This section determines the biaxial strain in the (111) plane at which the minimum optical phonon frequency of Si (diamond) reaches 518.83 cm⁻¹, within 2.00 cm⁻¹, using PBEsol calculations in VASP 6.6.1. Calculations are available only at the settings -2, -1, +1 and +2 %.

A first calculation at −1 % yields 513.44 cm⁻¹. As the value falls short of the target and the direction of change is not yet known, a further run at +2 % is made. It yields 488.76 cm⁻¹. A straight line through the last two runs reaches the target at about −1.7 %. The nearest available setting is −2 %, which gives 519.10 cm⁻¹. The target of 518.83 cm⁻¹ is thereby met within the tolerance, and the search ends after three runs.